The question was at which share of Ge replaced by Si the lattice parameter a of Ge (Cmcm) would come to 3.952 Å, with a tolerance of 0.010 Å. Calculations with PET-OMat-S in UPET were used to answer it. Only the settings 0, 25, 50, 87.5 and 100 % were accessible to the calculations.

At 25 %, the first calculation gave 4.004 Å.

The value was above the target. Since a single run gave no direction, we tried 0 % next, which gave 4.066 Å.

A straight line through the last two runs reached the target at about 46 %. The nearest available setting was 50 %, which gave 3.947 Å.

This was within the tolerance, and the search ended there.